Among 14 crystals that contain titanium, one with a formation energy of -1.5299 eV/atom, within 0.1000 eV/atom, is sought. Candidates are calculated one at a time with PBE in GPAW 26.7.0.

For each candidate, the volume per atom from earlier calculations is as follows.

```
candidate               volume per atom (Å³)
TiRuC (P-62m)                           11.1
Ti3AlO6 (R3)                            10.2
TiTaSi2 (P2_1/m)                        15.2
Ti2Co3Ag (R-3m)                         14.0
Zr2HfTiO8 (P1)                          11.6
TiV2C3 (P-3m1)                           9.4
Ti2TaNbAl4Ru8 (I4/mmm)                  14.5
TiGa8 (I4/mmm)                          17.6
TiTaSi4 (P2_1/m)                        14.8
Ti6GaSn (P-6m2)                         17.2
TiCo2Hg (Heusler)                       14.0
Sr2TiPbO6 (P4mm)                        14.4
HfTi2NbN4 (P2/m)                        10.5
Ti2CdHg (Heusler)                       18.8
```

The choice is guided by earlier results for crystals that contain titanium: where the volume per atom is larger, the formation energy is mostly higher as well.

For Ti6GaSn, the first candidate, the formation energy is -0.2956 eV/atom. Too high. Next is Ti2Co3Ag, whose volume per atom is smaller at 14.0 Å³, giving 0.0013 eV/atom. Contrary to the rule of thumb, the value for Ti2Co3Ag departs from the target. Other factors than volume per atom matter, and the search goes on. To bring the value down, HfTi2NbN4 with a smaller volume per atom (10.5 Å³) is calculated next: -1.5083 eV/atom. With the result inside the tolerance of the target, this crystal is the one sought. The search took three runs.